Among 10 crystals of space group P4/mmm that contain oxygen I want to find one with a maximum zone-centre phonon frequency without LO shift of 722.3 cm⁻¹, within 20.0 cm⁻¹. The maximum zone-centre phonon frequency without LO shift is computed with MACE-MPA-0 in MACE for one candidate after another. I start from the bulk modulus of the candidates, which is known from earlier calculations:

| candidate | bulk modulus (GPa) |
|---|---|
| Ba2GeSnO6 | 136.0 |
| SrNbSeO2 | 100.1 |
| Ba3Hf2TaO9 | 158.8 |
| EuSnSO2 | 91.7 |
| Ca2Cr2O5 | 129.8 |
| Na2TiMoO6 | 167.9 |
| Rb6IClO2 | 19.4 |
| Ba2NbAlO6 | 143.9 |
| ScRuBi2O6 | 160.5 |
| BaGeSO2 | 96.7 |

Within crystals of space group P4/mmm that contain oxygen, earlier results point to a trend: the bulk modulus and the maximum zone-centre phonon frequency without LO shift mostly increase together. I choose the next candidate with this in mind.

My first choice is Na2TiMoO6, with a result of 815.0 cm⁻¹.

That is too high, so I turn to a crystal with a lower bulk modulus: Ba2NbAlO6, at 143.9 GPa. It gives 631.1 cm⁻¹.

A straight line through the last two results puts the target at a bulk modulus of about 155.8 GPa. Of the crystals left, Ba3Hf2TaO9 comes nearest, at 158.8 GPa, and it gives 659.8 cm⁻¹.

The value falls short, so I look for a higher bulk modulus and pick ScRuBi2O6, at 160.5 GPa. Its result is 726.6 cm⁻¹.

The result lies within the tolerance of the target, which makes this the crystal I wanted.